Searching crystals of space group P-4m2 for a given transverse speed of sound

Which of 12 crystals of space group P-4m2 has a transverse speed of sound of 3.70 km/s, within 0.08 km/s? I worked through them one at a time with GFN1-xTB calculations in tblite.

I started from the mean atomic mass, which is known for all candidates:

\begin{tabular}{lr}
\hline
candidate & mean atomic mass (u) \\
\hline
AlIn5P6 & 65.58 \\
GeC3 & 27.17 \\
Si2GeC & 35.20 \\
Si7Sn & 39.41 \\
Ga3AlAs4 & 66.98 \\
GaAlAs2 & 61.64 \\
SiGeSn2 & 84.53 \\
Be4Te3Se & 62.23 \\
Al3AsP2 & 36.30 \\
Si5Sn3 & 62.07 \\
AlIn3P4 & 61.92 \\
GaInAsP & 72.61 \\
\hline
\end{tabular}

In earlier results for crystals of space group P-4m2, the ones with a higher mean atomic mass mostly had a lower transverse speed of sound, which is what I used here. First I calculated GeC3 and got 6.20 km/s. Since the value is too high, the next choice is Be4Te3Se, whose mean atomic mass is higher at 62.23 u. The result is 3.43 km/s. A linear estimate from the last two results gives a mean atomic mass of roughly 58.81 u, so I went with GaAlAs2 (61.64 u), the closest left, and got 2.55 km/s. That result for GaAlAs2 goes against the trend, so the mean atomic mass alone doesn't decide it. I continued from this point. To bring the value up, Si7Sn is chosen for its lower mean atomic mass (39.41 u). Result: 3.69 km/s. That matches 3.70 km/s, so this is the crystal I was after, found in four runs.